**Search over biaxial strain in the (010) plane for a target strain normal to the plane of Ag2HgSiTeSe3 (Cm)**

Runs with HSE06 in VASP were carried out on Ag2HgSiTeSe3 (Cm) to find the biaxial strain in the (010) plane that gives a strain normal to the plane of 1.109 %, within 0.200 %. The choice of setting is confined to -1.5, -0.75, +0.75 and +1.5 %, as runs cannot be performed anywhere else.

A first run was made at -0.75 %, giving 0.788 %.
The value obtained so far is too low. Since a crystal that is stretched in a plane usually gets thinner across it, the next run is made with -1.5 %, which gives 1.657 %.
Between the neighbouring settings -1.5 % and -0.75 %, the results pass the target of 1.109 %, yet neither is within the tolerance. It is estimated by linear interpolation that the target is reached at about -1.03 %. The closest value obtained is 0.788 %, with -0.75 %.